Search among films that contain strontium for a given ionisation energy

This search covers 10 films that contain strontium. It seeks an ionisation energy of 3.5 eV (tolerance 0.1 eV) and calculates it with r2SCAN in VASP 6.6.1 for one candidate at a time. All crystal structures had first been relaxed with PBEsol. Earlier calculations give the following band gap for the candidates.

\begin{tabular}{lrrr}
\hline
candidate & crystal structure & film & band gap (eV) \\
\hline
Sr2Zn2BiAsF2(100) & – & 8 Å, Bi at the surface & 0.3 \\
SrZn2Sb2(11-20) & P-3m1 & 4.5 Å & 1.5 \\
SrZnAsF(100) & – & 8 Å, As at the surface & 1.5 \\
SrZnNF(100) & P4/nmm & 5.5 Å & 1.0 \\
BaSrTiO4(100) & I4mm & 9.8 Å & 2.1 \\
SrCuSb(11-20) & P6\_3/mmc & 6.7 Å & 0.6 \\
BaSrCl4(101) & P4/mmm & 12.3 Å & 5.8 \\
SrZrO3(100) & Pnma & 5.8 Å & 3.9 \\
SrO(001) & rock salt & 15.4 Å & 3.0 \\
SrS(001) & rock salt & 12.0 Å & 2.9 \\
\hline
\end{tabular}

Guide for films that contain strontium, from earlier results: a larger band gap mostly comes with a higher ionisation energy.

The search starts with SrO(001), which gives 3.7 eV. Too high. Next comes SrS(001), with a smaller band gap of 2.9 eV, giving 4.7 eV. For SrS(001), the result moved away from the target. Band gap does not tell the whole story, so the search continues. To bring the result down, SrZn2Sb2(11-20) was tried, having a smaller band gap of 1.5 eV. It gives 4.4 eV. Above the target. A smaller band gap is tried with Sr2Zn2BiAsF2(100) (0.3 eV), which gives 2.9 eV. The last two results, on a straight line, call for a band gap near 0.8 eV. SrZnNF(100) comes closest with 1.0 eV and gives 3.5 eV. With this result the search is complete: this crystal meets 3.5 eV.